The task is to find the pressure at which the mean nearest-neighbour distance of Sr2PtTeO6 (I4/m) reaches 2.1637 Å, to within 0.0020 Å. Calculations with PBE in VASP are used to answer it. For this study, calculations are possible at 0, 2, 4 and 6 GPa and at no other setting.

Starting at 4 GPa, the value obtained is 2.1684 Å. Because pressure usually brings the atoms closer together, a value that is too high points towards 6 GPa. That setting is run next and yields 2.1603 Å. The search ends without a match. Settings 4 GPa and 6 GPa are adjacent and bracket the target of 2.1637 Å, yet both fall outside tolerance. 6 GPa comes closest with 2.1603 Å, and linear interpolation places the target at roughly 5.2 GPa.